We seek the share of Zn replaced by Mg at which Zn2TeSe (I-42d) attains a density of 4.544 g/cm³, within 0.100 g/cm³, using PBEsol calculations in VASP. Calculations are, however, available only at 0, 25, 50, 75 and 100 %, so the answer must be drawn from these settings alone.

The calculation at 100 % returns 3.585 g/cm³. 50 % is taken next, because the first run, made at the outermost setting, returned a value that was too low and so left only one direction open. The value at 50 % is 4.514 g/cm³. As this is within the tolerance of the target, the search is complete, having required two runs in all.